The longitudinal speed of sound of 9 crystals that contain antimony is calculated one by one with PBEsol in GPAW until one comes within 0.07 km/s of 3.88 km/s.

The table below collects the mean nearest-neighbour distance of the candidates, as found in earlier calculations.

\begin{tabular}{lr}
\hline
candidate & mean nearest-neighbour distance (Å) \\
\hline
ScPdSb (half-Heusler) & 2.7227 \\
InSbTe2 (R-3m) & 3.1062 \\
GeSb (rock salt) & 2.8622 \\
YSb (rock salt) & 3.0555 \\
BiSb (R3m) & 2.9990 \\
ScSb (rock salt) & 2.8985 \\
Ba2SbF (P4/mmm) & 2.9293 \\
Al2BSbAs2 (I-4m2) & 2.3582 \\
LaSb (rock salt) & 3.2243 \\
\hline
\end{tabular}

Since earlier results for crystals that contain antimony show that those with a larger mean nearest-neighbour distance mostly have a lower longitudinal speed of sound, the mean nearest-neighbour distance of each candidate offered a guide to where its longitudinal speed of sound would lie. The first result is that of ScPdSb: 4.97 km/s. This is too high, so a crystal with a larger mean nearest-neighbour distance is next: YSb, whose mean nearest-neighbour distance is 3.0555 Å. It gives 4.37 km/s. With the value too high, a candidate with a larger mean nearest-neighbour distance follows. LaSb, whose mean nearest-neighbour distance is 3.2243 Å, gives 3.93 km/s. This matches the target of 3.88 km/s, so the search stops with this crystal.